Which of 12 point defects in crystals that contain lutetium has a defect formation energy of 14.9 eV, to within 0.7 eV? To answer this, candidates are calculated one after another with SevenNet-l3i5, using SevenNet 0.13.0. The table below records the maximum shift of a host atom of the candidates, taken from earlier calculations.

\begin{tabular}{lrrr}
\hline
candidate & crystal structure & defect & max. shift of a host atom (Å) \\
\hline
LaLuY2O6 & P3m1 & La-on-Y antisite (4-fold site), cell of 30 atoms & 0.086 \\
LuYTa2O8 & P2 & Ta vacancy (site 2 of 2), cell of 23 atoms & 1.001 \\
LuYF6 & P2/m & Y vacancy, cell of 31 atoms & 1.757 \\
La2LuYO6 & Pm & O vacancy (next to 1 La, 2 Lu and 1 Y), cell of 29 atoms & 0.289 \\
La2Lu2Y2O9 & P3m1 & Lu-on-Y antisite (site 1 of 2), cell of 45 atoms & 0.129 \\
LuPO4 & I4\_1/amd & Lu vacancy, cell of 35 atoms & 0.093 \\
Lu4NbAlO10 & Cc & O vacancy (site 4 of 10), cell of 31 atoms & 0.406 \\
LuScTa2O8 & C2 & Ta vacancy (site 1 of 2), cell of 23 atoms & 0.410 \\
LuAl3O6 & R3 & Al vacancy (site 1 of 3), cell of 39 atoms & 0.442 \\
LuGaO3 & C2/m & O vacancy (site 2 of 3), cell of 29 atoms & 0.435 \\
Ba2LuCu3O6 & P4/mmm & Cu vacancy (4-fold site), cell of 47 atoms & 0.098 \\
LuY3O6 & R3 & F interstitial, cell of 31 atoms & 0.248 \\
\hline
\end{tabular}

Among point defects in crystals that contain lutetium, earlier results indicate that a larger maximum shift of a host atom mostly goes with a higher defect formation energy. The selection of candidates is guided accordingly.

The search started from the Al vacancy in LuAl3O6, for which the calculated defect formation energy is 10.1 eV. Since the value falls short of the target, the next candidate was chosen with a larger maximum shift of a host atom. This is the Ta vacancy in LuYTa2O8, at 1.001 Å, and the result was 15.1 eV. This crystal is therefore the one sought, and the search is concluded after two runs.